## Screening crystals of space group P4/mmm by formation energy

Among 15 crystals of space group P4/mmm, the search looks for a formation energy of −3.23 eV/atom, within 0.10 eV/atom. Each candidate receives its own calculation with PBEsol in VASP 6.6.1.

Each candidate already has a calculated mean nearest-neighbour distance from earlier work, listed here:

\begin{tabular}{lr}
\hline
candidate & mean nearest-neighbour distance (Å) \\
\hline
MnGa2Fe & 2.581 \\
Cs2InAuI6 & 3.140 \\
CaPd5Se & 2.610 \\
NiIrSi4 & 2.369 \\
CsLaSi2O6 & 2.021 \\
Ba2LuAg3O6 & 2.197 \\
Sr2CrAgO4 & 2.188 \\
NaYPb2O6 & 2.257 \\
LiNiCu2 & 2.488 \\
Y2TiAlO6 & 2.013 \\
Ti2AlW & 2.718 \\
ZrTiSn2O6 & 2.129 \\
La2AlGaSe6 & 2.641 \\
RbLiAu2 & 2.894 \\
InCuPb2 & 3.191 \\
\hline
\end{tabular}

Among crystals of space group P4/mmm, a larger mean nearest-neighbour distance mostly goes with a higher formation energy, according to earlier results. The search uses this to choose candidates.

The search starts with NiIrSi4, whose formation energy comes out at −0.53 eV/atom.

Since the value lies above the target, the search picks Y2TiAlO6, whose mean nearest-neighbour distance of 2.013 Å is smaller. It gives −3.19 eV/atom.

This crystal meets the target of −3.23 eV/atom, so no further candidate follows.